Target density for La2ScAlO6 (I4/m): search over biaxial strain in the (001) plane

Calculations with MACE-MPA-0 in MACE are used to determine the biaxial strain in the (001) plane at which the density of La2ScAlO6 (I4/m) equals 6.12 g/cm³, within 0.01 g/cm³. Runs can be performed at -0.8, 0, +0.8 and +1.6 %, and at no other setting.

Starting at 0 %, the calculation returns 6.06 g/cm³.

It is known that stretching a crystal usually lowers its density. As the value was too low, the search moved to -0.8 %, and the result was 6.12 g/cm³. The deviation from the target is within the tolerance. The search therefore ends.